The question here is simple: which biaxial strain in the (001) plane gives Ag3SnP7 (P2_1/m) a volume per atom of 20.815 Å³, to within 0.050 Å³? We answer it step by step with PET-MAD-S 1.6 calculations in UPET. You cannot pick any setting you like, though. A run can be carried out at 0, +1, +2 and +3 % only.

At 0 %, the first run comes out at 20.180 Å³.

So far the value is too low. Since stretching a crystal usually gives it more volume, the next setting to try is +2 %, which gives 20.816 Å³.

This is within the tolerance, so we can stop. At +2 % we have 20.816 Å³, after two runs in total.